For Si4Sn (Cm), the biaxial strain in the (010) plane was sought at which the calculated volume per atom equals 23.130 Å³ within 0.030 Å³. All runs used WC in SIESTA. Only the settings -1, -0.5, 0, +0.5 and +1 % were accessible in the calculations.

The search begins at 0 %, where the result is 22.805 Å³. So far the result is too low, and stretching a crystal usually gives it more volume. The search therefore moves to +1 %, where the value is 23.145 Å³. The result meets the target of 23.130 Å³ within the tolerance, which ends the search. To obtain 23.130 Å³ exactly, interpolation between the runs suggests a setting of about +0.956 %.